## Target maximum zone-centre phonon frequency without LO shift of GaIn2As2P (Cm): scan over biaxial strain in the (001) plane

We searched for the biaxial strain in the (001) plane that brought the maximum zone-centre phonon frequency without LO shift of GaIn2As2P (Cm) to 334.9 cm⁻¹, within 1.0 cm⁻¹, using SevenNet-l3i5 calculations in SevenNet 0.13.0. The available settings were -2, -1, 0, +1 and +2 %, and no runs were made at other values.

At 0 %, the first calculation gave 329.2 cm⁻¹. This came out too low, but one run alone did not show the direction, so a second run followed at -1 %, giving 334.6 cm⁻¹. This was within the tolerance, and the search ended there.